Effect of strain along [1-100] under uniaxial stress on the minimum direct gap of Mo2SeS3 (P3m1)

At what strain along [1-100] under uniaxial stress does the minimum direct gap of Mo2SeS3 (P3m1) come to 1.90 eV, within 0.01 eV? Calculations with HSE06@PBE in GPAW 26.7.0 answer this. Before these calculations, the structures were relaxed with PBE+D3(BJ). The computed data cover only the settings -1, -0.5, 0, +0.5 and +1 %.

Initially, at +0.5 %, the value is 1.92 eV.

This is too high, and the direction is not yet known, so a second run is made at 0 %, giving 1.95 eV.

A straight line through the last two runs reaches the target at about +0.83 %, and the nearest available setting, +1 %, gives 1.90 eV.

The search ends at +1 %, where the value of 1.90 eV meets the target.